The question was what thickness of a film with (110) faces brings the minimum direct gap of InAs (zinc blende) to 0.87 eV, give or take 0.06 eV. I searched for the answer with PBEsol in Quantum ESPRESSO. I can't choose the setting freely. The runs can be done at 4.3, 8.6, 12.9 and 17.2 Å and at no other values.

At 12.9 Å, the first result was 0.55 eV. This was too low. To see which way the value moves, I ran 8.6 Å as well and got 0.83 eV. This meets the target of 0.87 eV within the tolerance, and I ended the search after two runs.